I want to find, among 12 crystals of three elements, one with a band gap of 4.293 eV within 0.060 eV. Each candidate is calculated separately with G0W0@PBE in VASP 6.6.1. Before these calculations, I relaxed the crystal structures with rev-vdW-DF2. Known in advance is the mean atomic mass of each candidate, as follows.

```
candidate  structure  mean atomic mass (u)
Zn2GeSe3        P3m1                  73.4
Ga2SeS         P-6m2                  62.6
Ge3SnSe4          Pm                  81.6
GePbO2          P4mm                  78.0
ZnSnO2          P4mm                  54.0
GeSiO3           R-3                  29.7
WMoSe4            Cc                  99.3
Sn4Se5S3          Cm                  80.5
GeSnC2         P-6m2                  53.8
In2ICl          Amm2                  98.0
SnPbO2        Cmc2_1                  89.5
MoTeSe        P6_3mc                 100.8
```

Among crystals of three elements, a higher mean atomic mass has mostly gone with a smaller band gap in earlier results, and this guides my choice.

I begin with In2ICl and get a band gap of 1.744 eV. Too low. I move to a lower mean atomic mass and choose GeSiO3 (29.7 u), which gives 4.327 eV. With this I have found the crystal for the target of 4.293 eV after two runs.